The question is at which biaxial strain in the (0001) plane the density of Cd2TeSe (P3m1) reaches 5.27 g/cm³, within 0.02 g/cm³. I approached it with PBE calculations in CP2K. The available settings are limited to -1.5, 0, +1.5 and +3 %, so the answer has to be taken from among these.

At -1.5 %, the calculation gives 5.50 g/cm³.
Because stretching a crystal usually lowers its density, and the current value is too high, the appropriate next step is 0 %. The run there gives 5.40 g/cm³.
A straight line through the last two runs reaches the target at about +2.0 %. The nearest available setting is +1.5 %, which gave 5.31 g/cm³.
Since the previous step helped but did not suffice, +3 % was tried next and gave 5.21 g/cm³.
The target of 5.27 g/cm³ falls between the results obtained at the neighbouring settings +1.5 % and +3 %. Neither is within the tolerance, so no setting is found. The closest result is the one for +1.5 %, namely 5.31 g/cm³. A linear estimate between the two points gives about +2.1 %.